Determination of the biaxial strain in the (001) plane at which BaSrZr2O6 (Amm2) attains a target band gap

It was to be determined at which biaxial strain in the (001) plane the band gap of BaSrZr2O6 (Amm2) comes to 3.66 eV within 0.03 eV. Calculations were performed with VASP at the r2SCAN level. Prior to these calculations, the structures were relaxed with PBEsol. For this search, computations are limited to the settings 0, +1.5, +3 and +4.5 %.

The search was started at 0 %. The result was 3.81 eV. A value above the target was obtained in the first run, which used a setting at one end of the range. The search is therefore continued on the one remaining side, with +3 %. The result is 3.45 eV. A linear estimate from the two most recent runs gives about +1.2 %. Since +1.5 % is the nearest available setting, it was used. The result was 3.65 eV. This lies within the tolerance, and the search is ended.